For CdS (zinc blende) we are looking for the share of Cd replaced by Mg that gives a longitudinal speed of sound of 4.92 km/s, with a tolerance of 0.10 km/s. The calculations use PBEsol+D3(BJ) in SIESTA. The list of possible settings is short: 0, 25, 50, 75 and 100 %. Nothing outside that list can be run.

A first run at 0 % gives 4.26 km/s. Starting at the edge of the available settings gave a value below what we want. Nothing lies past that edge, so the search can only continue inward, with 50 %. That run gives 4.86 km/s. That falls within the tolerance, so we are done.